# Finding the biaxial strain in the (0001) plane that gives MoN (WC type) a chosen mean nearest-neighbour distance

The task: find the biaxial strain in the (0001) plane at which MoN (WC type) has a mean nearest-neighbour distance of 2.193 Å, give or take 0.001 Å. Calculations with r2SCAN, run in VASP, will answer it. In this tutorial, the only settings we can run are 0, +0.8, +1.6 and +2.4 %.

Starting at 0 %, the result is 2.182 Å. So far the value is too low. Since stretching a crystal usually moves its atoms apart, the next setting should lie on the side this points to, so we try +1.6 %. It gives 2.193 Å. That is within the tolerance of the target, so the search is finished.